Here is how I looked for the number of layers that brings the electron affinity of LiHO (P4/nmm) to 0.63 eV, within 0.01 eV. All runs used r2SCAN+D3(BJ) in the unnamed code. For the setting itself, the options are limited to 1, 2, 3 and 5 layers.

I started at 5 layers, which gave 0.59 eV.

Because the starting run was at the edge of the settings and fell short, the candidates narrowed to one side. Running 3 layers gave 0.61 eV.

Still short of the target after a step the right way, I tried 2 layers, which gave 0.64 eV.

That was close enough, so the search ended after three runs.